At what share of Si replaced by Ge does the mean nearest-neighbour distance of CoSi (CsCl type) reach 2.53 Å, within 0.01 Å? Calculations with PET-OMat-S in UPET are used to answer this. The settings open to calculation are restricted to 0, 25, 50, 75 and 100 %.

The initial run is made at 75 % and gives 2.50 Å.

With the value too low and only one run available, the direction is unknown, and a second run at 25 % returns 2.44 Å.

From the last two runs, a linear estimate puts the target at about 100 %. At 100 %, the nearest setting to this, the result is 2.53 Å.

This falls within the tolerance of the target, so the search ends.

The runs described above are listed below in the order in which they were carried out.

| share replaced (%) | mean nearest-neighbour distance (Å) |
|---|---|
| 75 | 2.50 |
| 25 | 2.44 |
| 100 | 2.53 |